Which of 9 crystals that contain silicon has a minimum direct gap of 5.29 eV, within 0.10 eV? The minimum direct gap is calculated with LDA in VASP, one candidate at a time. The atomic positions and cells come from an earlier relaxation with PBE.

The following table lists the known mean atomic mass of each candidate:

```
candidate,mean atomic mass (u)
Si7Ge8Sn (Cm),56.0
In2SiGeO7 (Cm),40.2
WSiGeO6 (P2),42.3
ZrSiN2O (Cm),32.7
Si2GeO6 (C2),25.0
Sc2ZrSiO7 (Cmc2_1),29.2
SiO2 (C222_1),20.0
GaInSiGeO7 (P1),36.1
SiGeO4 (C222_1),27.5
```

For crystals that contain silicon, the mean atomic mass and the minimum direct gap tend to move in opposite directions. Earlier results show that a higher mean atomic mass mostly means a smaller minimum direct gap. The search follows that hint.

First up is WSiGeO6, with a result of 3.10 eV. This is below the target. A candidate with a lower mean atomic mass should help, and Si2GeO6 has one, at 25.0 u. Its result is 4.57 eV. That is too low, so the next candidate should have a lower mean atomic mass. The choice is SiO2, whose mean atomic mass is 20.0 u. It gives 5.27 eV. That result is close enough to the target of 5.29 eV. The search ends with this crystal.